Using PBEsol in Quantum ESPRESSO, the lattice parameter c of In2CdGeO6 (P-6m2) is calculated at several values of the pressure until it comes to 12.24 Å, within 0.03 Å. The available settings are 0, 2.5, 5, 7.5 and 10 GPa. Runs at other values are not possible.

We start at 0 GPa and obtain 12.40 Å.
The value so far is too high. Since pressure usually shortens the lattice parameters, the next setting should lie on the side that corrects this, so the next run uses 5 GPa. It gives 12.10 Å.
Drawing a straight line through the last two points puts the target near 2.7 GPa. We run at 2.5 GPa, the closest setting, and get 12.23 Å.
Since this lies within the tolerance, the setting is accepted and the search ends.

Below is the full list of runs, in the same order as they were made.

\begin{tabular}{lr}
\hline
pressure (GPa) & c (Å) \\
\hline
0 & 12.40 \\
5 & 12.10 \\
2.5 & 12.23 \\
\hline
\end{tabular}